This section records a search among 13 crystals that contain silicon for one with a minimum direct gap of 3.265 eV, with a tolerance of 0.200 eV. Candidates are calculated one after another with evGW@r2SCAN using VASP. The geometries were taken from an earlier relaxation with HSE06. The table below gives the known mean atomic mass of each candidate.

```
candidate,mean atomic mass (u)
SiGe (P-3m1),50
Cd2Si2AsP3 (C2),56
Cd4SiGeO8 (P2/m),48
Hf3Si3N8 (C2),52
SiC (P6_3mc),20
HfCd4SiO8 (P2/m),56
Cd4SiSnO8 (P2/m),52
SiO2 (I-42d),20
Si5SnN8 (Pm),27
Si3Ge3N8 (C2),30
Si3Ge3N8 (R3),30
Li8SiSnO8 (Amm2),18
Si3Sn3N8 (C2),39
```

In earlier results for crystals that contain silicon, a smaller minimum direct gap was mostly found where the mean atomic mass was higher. This relation, limited to crystals that contain silicon, is used to select candidates.

1. Beginning with Si3Ge3N8 (C2), the result is 5.575 eV.
2. This is too high, so the next candidate has a higher mean atomic mass: Cd4SiGeO8, with 48 u. It gives 2.566 eV.
3. This is too low, so the next candidate has a lower mean atomic mass: Si3Sn3N8, with 39 u. It gives 3.328 eV.

Being within the tolerance, this crystal satisfies the search, and no further candidates are examined.